This entry identifies which of 10 crystals that contain aluminium has a density of states near the Fermi level of 0.34 states/eV per atom, within 0.02 states/eV per atom. It calculates the density of states near the Fermi level for one candidate at a time with LDA in CP2K. Earlier calculations give the mean nearest-neighbour distance of each candidate, as the following table lists.

```
candidate,structure,mean nearest-neighbour distance (Å)
Al4Sb3As,Cmmm,2.8634
Al2NiCu,P4/mmm,2.4665
AlGa3SbN3,Pmm2,2.0123
AlInSn4N2,P-6m2,2.5571
AlIn4Sb4As,P4mm,2.8306
Al5Mo3,P4/mmm,2.6553
LaAl2,cubic Laves,2.9947
AlGa2SbN2,P3m1,2.0555
ZrAl,Cmcm,2.7186
La3Al,Cu3Au type,3.4612
```

Earlier results for crystals that contain aluminium show that those with a larger mean nearest-neighbour distance mostly have a higher density of states near the Fermi level. This guides the choice of candidates.

The first result, for LaAl2, is 0.64 states/eV per atom.

The value is too high, so AlInSn4N2, with a smaller mean nearest-neighbour distance of 2.5571 Å, comes next and gives 0.37 states/eV per atom.

A linear estimate from the last two results places the target near a mean nearest-neighbour distance of 2.5085 Å. The closest candidate left is Al2NiCu, at 2.4665 Å, which yields 0.22 states/eV per atom.

After three runs, the search stops with no crystal found. The results and the guiding rule give the wanted crystal a mean nearest-neighbour distance between 2.4665 Å and 2.5571 Å, yet none of the untried candidates lies there. AlInSn4N2 comes closest, with 0.37 states/eV per atom.